**Biaxial strain in the (001) plane as a means of setting the minimum direct gap of ZrO2 (P4_2/nmc)**

Using Quantum ESPRESSO and AM05, a series of runs was performed on ZrO2 (P4_2/nmc) to locate the biaxial strain in the (001) plane at which its minimum direct gap equals 4.107 eV within 0.020 eV. All calculations start from structures relaxed with PBE. Calculations are available only at -1.5, 0, +1.5 and +3 %.

The search begins at 0 %, where the result is 4.049 eV. The value is too low. To establish which way to move, a further run is made at +1.5 %, with the result 3.799 eV. Reversing direction to −1.5 % gives 4.150 eV, as the previous step had led away from the target. Between the adjacent settings −1.5 % and 0 %, the results bracket the target of 4.107 eV, yet both lie outside the tolerance. The best available choice is therefore −1.5 %, which gives 4.150 eV. By linear interpolation, the target corresponds to about −0.9 %.